Selecting among films that contain selenium by minimum direct gap

The aim is to find which of 13 films that contain selenium has a minimum direct gap of 1.757 eV, to within 0.060 eV. The minimum direct gap is calculated with HSE06 in the unnamed plane-wave code, one candidate at a time. Values of the mean nearest-neighbour distance for all candidates, obtained in earlier calculations, are collected in the table below.

| candidate | crystal structure | film | mean nearest-neighbour distance (Å) |
|---|---|---|---|
| MgSn2Pb2Se5(010) | Imm2 | 12.0 Å | 2.75 |
| ZnGaAgSe3(010) | Cm | 8.0 Å | 2.42 |
| ZnInAsSe(11-20) | R3m | 12.5 Å | 2.49 |
| Ag2SiSe3(100) | Cmc2_1 | 6.0 Å | 2.37 |
| CdSn4Se5(100) | I4/m | 9.3 Å | 2.73 |
| Mg2ZnSe2S(100) | Cmc2_1 | 6.2 Å | 2.45 |
| ZnAl4As4Se(11-20) | R3m | 4.0 Å | 2.38 |
| Zn2BeTeSe2(11-20) | P3m1 | 8.0 Å | 2.33 |
| Zn3Hg2Se5(100) | Imm2 | 8.2 Å | 2.46 |
| SrAlGaSe4(101) | P4/nbm | 9.6 Å | 2.45 |
| CuBSe2(110) | I-42d | 5.6 Å | 2.08 |
| Zn2Cd2SeS3(11-20) | R3m | 8.0 Å | 2.38 |
| Pb7Se2S5(110) | C2/m | 8.2 Å | 2.73 |

Earlier results for films that contain selenium show that those with a larger mean nearest-neighbour distance mostly have a smaller minimum direct gap. This trend, which holds for films that contain selenium, guides the choice of candidates. First, ZnAl4As4Se(11-20) is calculated, giving a minimum direct gap of 2.733 eV. This is too high, so the next candidate has a larger mean nearest-neighbour distance: CdSn4Se5(100), with 2.73 Å. It gives 1.451 eV. This is too low, so the next candidate has a smaller mean nearest-neighbour distance: ZnInAsSe(11-20), with 2.49 Å. It gives 1.738 eV. This crystal matches the target within the tolerance and is the one sought.